Finding a crystal with a given minimum direct gap among crystals that contain fluorine

Among 14 crystals that contain fluorine, the one with a minimum direct gap of 6.528 eV is to be found, to within 0.200 eV. The candidates are calculated one at a time in Quantum ESPRESSO with PBE.

From earlier calculations, the formation energy is already available for every candidate. These values are shown below.

```
candidate	formation energy (eV/atom)
Ca2NF (P-3m1)	-1.947
CsSrF3 (R-3c)	-3.424
CaHF (half-Heusler)	-2.233
BaHfO2F2 (R3m)	-3.413
BaPbI2F2 (R-3m)	-1.931
ScTl3F6 (Fm-3m)	-2.673
CsRbF2 (P4/mmm)	-2.668
CaZnF4 (I4_1/a)	-3.110
CaCdF4 (P4/mmm)	-3.050
CsCuF2 (R-3m)	-1.564
BaCaF4 (R-3m)	-3.856
CuSbF4 (R-3m)	-1.659
CsRbClF (P4mm)	-2.295
Ca3PbF8 (Cmmm)	-3.528
```

Earlier results for crystals that contain fluorine show that those with a higher formation energy mostly have a smaller minimum direct gap. This is used to guide the choice of the next candidate. The calculation is first made for CaHF, giving 5.078 eV. This result is too low, so a crystal with a lower formation energy is chosen next: ScTl3F6, whose formation energy is -2.673 eV/atom. It gives 3.605 eV. For ScTl3F6, the result moved away from the target rather than towards it. It can be seen that formation energy is not the only thing that matters. The search is therefore carried on. A lower formation energy should bring the value up, so BaCaF4 is chosen, with -3.856 eV/atom. Its result is 6.563 eV. Since the result is close enough to the target, 6.528 eV, this crystal is taken as the answer.